The aim of this series is to determine at which strain along [1-100] under uniaxial stress the transverse strain of MoN (NiAs type) reaches 0.344 %, within 0.050 %. Calculations with LDA in VASP are used to answer this. It should be noted that results can be obtained only at -2, -1, +1 and +2 %.

The initial run was made at +2 % and produced -0.480 %. The value obtained so far is too low. Since a crystal that is stretched in one direction usually shrinks across it, the next run was made at -1 %, which gives 0.253 %. The last step went in the right direction but not far enough, so the next run was made further on, at -2 %. It gave 0.506 %. No setting meets the tolerance. The neighbouring settings -2 % and -1 % give results on either side of the target of 0.344 %, but neither lies close enough to it. The closer of the two is -1 %, at 0.253 %. Linear interpolation between the two results places the target at approximately -1.4 %.